The question is which of 9 crystals that contain silver has a density of 10.76 g/cm³, within 0.30 g/cm³. The density is calculated with PBEsol in the unnamed code, one candidate after the other.

For all candidates, the mean atomic mass is known in advance:

```
candidate          mean atomic mass (u)
AgIrSi2 (Pmn2_1)                   89.1
Ag3SbO4 (R3c)                      63.7
Ag2AuSn (P-3m1)                   132.9
LiAgCl2 (R-3m)                     46.4
Cu4Ag3Pt (R3m)                     96.6
AlAg (P2_1/m)                      67.4
Rb2Ag2SiGeO6 (C2)                  48.6
Ag5RhMo2 (Amm2)                   104.3
AgMo (R-3m)                       101.9
```

In earlier results for crystals that contain silver, the mean atomic mass and the density mostly rise together. A higher mean atomic mass points to a higher density. This guides the search.

First candidate: Rb2Ag2SiGeO6. Result: 4.92 g/cm³. This is too low. So a crystal with a higher mean atomic mass is next: Ag5RhMo2, with 104.3 u. It gives 10.86 g/cm³. The search is complete. This is the crystal it was looking for.